Which of these 11 crystals that contain germanium reaches a density of 6.67 g/cm³, within 0.10 g/cm³? We find out by running PET-OMAD-S in UPET 0.3.1 on one candidate after another.

The table below gives the mean atomic mass of each candidate, which is known beforehand.

| candidate | mean atomic mass (u) |
|---|---|
| La2CdPtGe2 (P-6m2) | 122 |
| Zr2Ti2SiGe (Amm2) | 63 |
| MgInGe (half-Heusler) | 71 |
| Ge4SnTe5 (Cm) | 105 |
| Ge3Sn (P2_1/m) | 84 |
| GeSn2Pb (P3m1) | 129 |
| Si5Ge7 (Cm) | 54 |
| SiGeO4 (Cmmm) | 27 |
| GeBi2Te2S2 (Imm2) | 116 |
| HfSi2Ge3 (Cm) | 75 |
| TaGe (zinc blende) | 127 |

For crystals that contain germanium, earlier results suggest a simple rule: a higher mean atomic mass mostly means a higher density. We follow it here. First up is SiGeO4, with a density of 5.29 g/cm³. Too low, so we move to a higher mean atomic mass and try Si5Ge7 (54 u), which gives 4.18 g/cm³. The rule of thumb fails for Si5Ge7, whose result moves away from the target. The mean atomic mass is not everything, so the search goes on. Since the result is below the target, we pick GeBi2Te2S2, with a higher mean atomic mass of 116 u. Result: 6.65 g/cm³. This is the crystal we were looking for, found after three runs.